We now seek, among 13 crystals that contain nitrogen, a crystal with a Young's modulus of 399.88 GPa, allowing 10.00 GPa. The Young's modulus is obtained with PET-MAD-S 1.6 in UPET for one candidate after another.

The table below lists the volume per atom of each candidate, as known from earlier calculations.

```
candidate          volume per atom (Å³)
Ca3MgC4N8 (R-3m)                 13.644
TaW3CN3 (P3m1)                   10.424
ScIn5N6 (P31m)                   15.423
TaWCN (R3m)                      10.759
TiNbN2 (P-3m1)                   10.088
Ta3Nb3C2N (P3)                   13.750
HfTi2MoN4 (Pmm2)                 10.050
TiTaCN (Cm)                      10.431
Zr2TaC2N (I4/mmm)                12.174
HfTiCN (P3m1)                    10.964
Hf3Ti2N5 (C2/m)                  10.874
AlB2PN2 (I-4m2)                   9.388
Ru3WN4 (P-3m1)                   10.217
```

Within crystals that contain nitrogen, earlier results show a larger volume per atom mostly paired with a lower Young's modulus, and this is what guides the choice here.

The first candidate is HfTi2MoN4, whose Young's modulus comes out as 456.41 GPa. To bring the value down, we move to a larger volume per atom and take HfTiCN, at 10.964 Å³. The calculation gives 351.82 GPa. A straight line through the last two points meets the target at a volume per atom of about 10.544 Å³. The nearest candidate left, TiTaCN with 10.431 Å³, gives 397.95 GPa. The result meets the target of 399.88 GPa within the tolerance, and this crystal is the one sought.